**Finding a crystal with a set mean nearest-neighbour distance among crystals of two elements**

I search 10 crystals of two elements for a mean nearest-neighbour distance of 2.6935 Å ± 0.0300 Å, calculating one candidate after another with r2SCAN in VASP 6.6.1. The mean atomic mass is already known for each candidate, as listed below.

```
candidate	mean atomic mass (u)
MgCl2 (Pna2_1)	32
ZrTi (P4/mmm)	70
Nb3Pb (Pm-3n)	121
BeO (wurtzite)	13
Si3Ge5 (P-43m)	56
TiAl2 (I4_1/amd)	34
YCo2 (cubic Laves)	69
SrPb3 (Cu3Au type)	177
YbPt5 (P6/mmm)	191
Na9Pb4 (Cmcm)	80
```

Guide for the choice: in earlier results for crystals of two elements, crystals with a higher mean atomic mass have mostly had a larger mean nearest-neighbour distance. The first candidate is MgCl2, and its mean nearest-neighbour distance comes out as 2.3384 Å. Since the value falls short, I move to a higher mean atomic mass and choose ZrTi (70 u). The result is 3.0488 Å. Drawing a straight line through the last two points, I expect the target at a mean atomic mass of roughly 51 u. I pick Si3Ge5 (56 u) and get 2.4095 Å. A straight line through the last two results puts the target at a mean atomic mass of about 62 u. Of those left, YCo2 comes nearest (69 u), and it gives 2.6809 Å. It matches the target of 2.6935 Å, and I stop after four runs.